## Looking through crystals that contain germanium for a suitable maximum zone-centre phonon frequency without LO shift

Using CP2K with PBE, the maximum zone-centre phonon frequency without LO shift is calculated for one candidate at a time, to find which of 16 crystals that contain germanium has a value of 267.90 cm⁻¹, within 20.00 cm⁻¹. Earlier calculations give the mean nearest-neighbour distance for every candidate, as shown in the following table.

| candidate | mean nearest-neighbour distance (Å) |
|---|---|
| Ge3Sn2Pb3 (P3m1) | 2.77 |
| GePb2C (P-4m2) | 2.50 |
| GeSnSe4 (Cmmm) | 2.64 |
| SrScGeH (P-6m2) | 2.49 |
| Ge3C5 (P-43m) | 1.79 |
| LuCo2SiGe (I4mm) | 2.41 |
| SiGe4Sn (P3m1) | 2.50 |
| Ti3NbSi2Ge2 (Pmmm) | 2.62 |
| HfTiGe2 (R-3m) | 2.64 |
| HfRu2Ge (P4/mmm) | 2.71 |
| Sc3AlGe (Pm-3m) | 2.72 |
| ScInGe (half-Heusler) | 2.91 |
| Ni2Ge3 (P-3m1) | 2.50 |
| Si3Ge3Sn4 (R3m) | 2.57 |
| YNbGe2O8 (I-4) | 1.87 |
| SiGe (Cm) | 2.40 |

Among crystals that contain germanium, the maximum zone-centre phonon frequency without LO shift has mostly been found to decrease as the mean nearest-neighbour distance becomes larger in earlier results, so this helped decide which candidate to try next.

The search starts with SiGe4Sn, which gives 363.55 cm⁻¹.

This is too high, so the next candidate has a larger mean nearest-neighbour distance: HfTiGe2, with 2.64 Å. It gives 274.10 cm⁻¹.

This is within the tolerance of the target, so this crystal is the one that was looked for.